We wanted to find the share of Se replaced by Te at which Sn4Se3S5 (R3m) had a shear modulus of 16 GPa, give or take 1 GPa. For that we ran PET-OMat-S in UPET 0.3.1. Only the settings 0, 33.3, 66.7 and 100 % are admissible for the calculations.

To begin with we ran at 0 %, and the result was 24 GPa. That first run, at the outermost setting, gave a value that was too high. Nothing lay past it, so we went the other way to 66.7 %, and the result was 19 GPa. The direction was right but the step was too short. The next run, further on at 100 %, gave 16 GPa. That fell inside the tolerance, and we were done after three runs.